Which of 12 crystals that contain titanium has a transverse speed of sound of 4.2 km/s, within 0.1 km/s? We calculate the transverse speed of sound for one candidate at a time. Each run uses PET-MAD-S 1.6 in UPET. For all candidates, the mean atomic mass is known in advance. It is listed below.

| candidate | mean atomic mass (u) |
|---|---|
| Ti4AlSiN2 (P-6m2) | 34.3 |
| TiWSn4 (Fdd2) | 117.8 |
| TiWGeC (R3m) | 79.1 |
| TiWN (P4/nmm) | 81.9 |
| Ti3Zn2W (P4/mmm) | 76.4 |
| HfTiN2 (C2/m) | 63.6 |
| TiNbSi4 (Pmma) | 42.2 |
| MgZr2Ti (P4/mmm) | 63.7 |
| TiZnBr6 (R-3) | 74.1 |
| HfTiSiGe (Pm) | 81.8 |
| Cs2TiWI6 (P-3m1) | 125.9 |
| Ti2VC3 (Immm) | 30.5 |

We know something about crystals that contain titanium from earlier results. When their mean atomic mass rises, their transverse speed of sound mostly falls. So a candidate with a higher mean atomic mass likely has a lower transverse speed of sound.

1. First comes TiWGeC. The calculated transverse speed of sound is 2.8 km/s.
2. The result is below the target. The next candidate should have a lower mean atomic mass. We take TiNbSi4, whose mean atomic mass is 42.2 u. It gives 4.4 km/s.
3. The result is above the target. The next candidate should have a higher mean atomic mass. We take HfTiN2, whose mean atomic mass is 63.6 u. It gives 3.8 km/s.

Look at the range of mean atomic mass that the search points to. It runs from 42.2 u to 63.6 u. This range follows from the results so far and from the rule that guided the search. None of the remaining candidates lies in it. Of all crystals tried in the three runs, TiNbSi4 came nearest, at 4.4 km/s. So the search ends without finding the wanted crystal.